We seek a crystal among 12 crystals of space group C2/m with a band gap of 6.39 eV, within 0.20 eV. The band gap is computed for one candidate at a time. The calculations use r2SCAN in the unnamed plane-wave code.

The following table shows the mean atomic mass for each candidate. These values are known in advance.

```
candidate  mean atomic mass (u)
Ca3V2O8                    26.9
NbCl5                      45.0
Hf2N2O                     80.2
Hg                        200.6
NbAs2                      80.9
Te                        127.6
HfSiO4                     45.1
MoTe2                     117.0
TaF5                       46.0
PbS                       119.6
AlCl3                      33.3
Mo5SnO12                   43.9
```

We limit the rule to crystals of space group C2/m. For these, earlier results show that a higher mean atomic mass mostly means a smaller band gap. The next candidate is chosen accordingly. First candidate: Hg, with a band gap of 0.00 eV. The result lies below the target. So we move to a lower mean atomic mass. TaF5, with 46.0 u, gives 6.35 eV. This crystal meets the target of 6.39 eV. The search stops here.